We are given 9 crystals that contain oxygen. We look for one whose density equals 3.36 g/cm³ to within 0.20 g/cm³. Each candidate is calculated separately with MACE-MPA-0 in MACE 0.3.16. We already have the mean atomic mass for each crystal. It is shown in the table.

<table>
<tr><th>candidate</th><th>mean atomic mass (u)</th></tr>
<tr><td>ZrCdO3 (R3c)</td><td>50.3</td></tr>
<tr><td>BiVO4 (I4_1/amd)</td><td>54.0</td></tr>
<tr><td>TaNbAl2O8 (Cmmm)</td><td>38.0</td></tr>
<tr><td>HfSn2Pb3O9 (Cmmm)</td><td>78.8</td></tr>
<tr><td>CO2 (fluorite)</td><td>14.7</td></tr>
<tr><td>BiO2 (fluorite)</td><td>80.3</td></tr>
<tr><td>ZrTi3N4O2 (Amm2)</td><td>32.3</td></tr>
<tr><td>K4Br2O (I4/mmm)</td><td>47.5</td></tr>
<tr><td>HfTiSnPbO6 (F-43m)</td><td>64.8</td></tr>
</table>

For crystals that contain oxygen, earlier results link the mean atomic mass to the density. A higher mean atomic mass mostly comes with a higher density. The search follows this trend. We start with ZrCdO3. The calculation gives 6.18 g/cm³. That value is too high. A lower mean atomic mass should help, so we try ZrTi3N4O2 (32.3 u). The result is 3.49 g/cm³. The tolerance is met. We have found the crystal after two runs.